Tuning the density of Nb3W (P4/mmm) by biaxial strain in the (100) plane

The aim was to find the biaxial strain in the (100) plane at which the density of Nb3W (P4/mmm) came to 10.856 g/cm³, within 0.005 g/cm³. The runs used PET-OMat-S in UPET. Only a fixed set of settings was available for the simulations: -0.8, 0, +0.8 and +1.6 %.

The search began at 0 %, which gave 10.884 g/cm³.
With the current value too high, the search drew on a basic fact: stretching a crystal usually lowers its density. Following it, the next run was made at +0.8 % and gave 10.856 g/cm³.
That was close enough to 10.856 g/cm³, and the search ended after two runs.